### A wanted maximum zone-centre phonon frequency without LO shift sought among crystals of space group P6_3/mmc

To identify which of 12 crystals of space group P6_3/mmc reaches a maximum zone-centre phonon frequency without LO shift of 189 cm⁻¹, within 20 cm⁻¹, the candidates are calculated in turn with PET-OMat-S in UPET. The bulk modulus of each candidate is known from earlier calculations and is listed below.

| candidate | bulk modulus (GPa) |
|---|---|
| CrMoC2 | 348.6 |
| Ti2SnB | 115.5 |
| TaRuN2 | 329.1 |
| Na2SnPb | 23.1 |
| MnPtGe | 108.2 |
| TiMo2N3 | 313.1 |
| FeRu3 | 263.0 |
| Hf2ZnC | 120.9 |
| MoN | 356.2 |
| MgCuP | 88.2 |
| ScTaC2 | 218.6 |
| YGaAu | 83.6 |

Among crystals of space group P6_3/mmc, a higher maximum zone-centre phonon frequency without LO shift is mostly seen where the bulk modulus is higher, according to earlier results. This guides the selection.

1. The first candidate is MoN, for which a maximum zone-centre phonon frequency without LO shift of 595 cm⁻¹ is obtained.
2. Since the target has been exceeded, Hf2ZnC is chosen for its lower bulk modulus of 120.9 GPa, and it gives 591 cm⁻¹.
3. The value lies above the target. The next candidate, Na2SnPb, has a lower bulk modulus (23.1 GPa) and yields 163 cm⁻¹.
4. The value lies below the target. The next candidate, YGaAu, has a higher bulk modulus (83.6 GPa) and yields 191 cm⁻¹.

With this result, the search is concluded. This crystal meets the target.